Finding the thickness of a film with (11-20) faces that gives HfTiCN (R3m) a target work function

At which thickness of a film with (11-20) faces does the work function of HfTiCN (R3m) reach 2.96 eV, within 0.01 eV? You answer this with PBE calculations in SIESTA. Before these calculations, another method, PBEsol, relaxed the structures. For this task, you pick your runs from 4.7, 6.3, 7.8 and 9.4 Å and from nothing else.

The first run, at 9.4 Å, gives 2.94 eV. The first value is too low, and the setting behind it already lies at the edge of the range. The remaining candidates all lie on one side, and 6.3 Å comes next. It yields 3.01 eV. You now know the target lies between 6.3 Å and 9.4 Å. A run at 7.8 Å gives 2.96 eV. This lies within the tolerance, so the search stops.

The following table gathers the runs described above, in the order in which they ran.

```
thickness (Å)  work function (eV)
9.4                          2.94
6.3                          3.01
7.8                          2.96
```